# Which of the crystals that contain iridium has the desired formation energy

Which of 8 crystals that contain iridium has a formation energy of −1.023 eV/atom, within 0.060 eV/atom? To answer this, PBE calculations are run in SIESTA on one candidate after another.

Earlier calculations give the mean nearest-neighbour distance for each candidate, as shown in the following table.

| candidate | structure | mean nearest-neighbour distance (Å) |
|---|---|---|
| TaIr3O8 | Cmmm | 1.994 |
| Al5Ni2CuPtIr | Cm | 2.489 |
| NiIr4Si10 | I4/m | 2.418 |
| CoNiIrW | Pmmm | 2.603 |
| Al3Cu3Ir2 | P-6m2 | 2.476 |
| IrRuSi2 | Pmn2_1 | 2.449 |
| NaLaIrO4 | I4mm | 2.093 |
| TiTa2IrO8 | Imm2 | 1.999 |

For crystals that contain iridium, it is known from earlier results that the mean nearest-neighbour distance and the formation energy mostly rise together: those with a larger mean nearest-neighbour distance tend to have a higher formation energy. This served as a guide in choosing.

1. The first calculation is made for Al3Cu3Ir2 and gives −0.328 eV/atom.
2. The value exceeds the target, and the search therefore moves to a smaller mean nearest-neighbour distance. For NaLaIrO4, with a mean nearest-neighbour distance of 2.093 Å, the result is −1.862 eV/atom.
3. By a linear estimate from the last two runs, the target lies at a mean nearest-neighbour distance of about 2.302 Å. The calculation for the nearest remaining candidate, NiIr4Si10 with 2.418 Å, gives −0.442 eV/atom.

At this point the search comes to an end without a match. Taken together, the results so far and the rule that guided the search place the wanted crystal at a mean nearest-neighbour distance between 2.093 Å and 2.418 Å, yet none of the candidates not yet tried falls in that interval. The closest result was that of NiIr4Si10, at −0.442 eV/atom.